### Finding the strain along [001] under uniaxial stress that gives YBi2ClO4 (P4/mmm) the wanted volume per atom

Here the target is a volume per atom of 16.92 Å³ for YBi2ClO4 (P4/mmm), within 0.01 Å³, and the quantity we vary is the strain along [001] under uniaxial stress. Calculations are done with PET-MAD-S 1.6 in UPET 0.3.1. Keep in mind that calculations are available only at 0, +0.75, +1.5 and +2.25 %, so the answer has to be one of these settings.

At 0 %, the first calculation yields 16.73 Å³. So far the result is too low. Recall that stretching a crystal usually gives it more volume. Following that, we try +0.75 % next and obtain 16.82 Å³. A straight line through the last two runs reaches the target at about +1.58 %. The nearest available setting is +1.5 %, which gives 16.92 Å³. The result lies within the tolerance, and we are done.

All runs discussed so far are collected below in the order in which they were made.

<table>
<tr><th>strain (%)</th><th>volume per atom (Å³)</th></tr>
<tr><td>0</td><td>16.73</td></tr>
<tr><td>0.75</td><td>16.82</td></tr>
<tr><td>1.5</td><td>16.92</td></tr>
</table>